We ask at which strain along [001] under uniaxial stress the phonon-limited electron mobility at 300 K along the stress of Li2Se (antifluorite) reaches 133.8 cm²/(V s), within 2.0 cm²/(V s). We answer this with PBEsol calculations in Quantum ESPRESSO 7.5. For the mobility, the bands were fitted to HSE06 in VASP, and the electron–phonon couplings come from a GGA in Quantum ESPRESSO. Calculations are available only at -1.6, -0.8, 0, +0.8 and +1.6 %.

The initial setting is 0 %. It yields 118.0 cm²/(V s). The first value is too low. To learn which way to move, we run at −0.8 %. This gives 101.7 cm²/(V s). The last two runs define a straight line. This line meets the target at about +0.78 %. We use +0.8 %, the nearest available setting, and obtain 128.2 cm²/(V s). The previous step helped but did not reach the target. We extend to +1.6 %, which gives 132.6 cm²/(V s). With this result inside the tolerance, the search stops.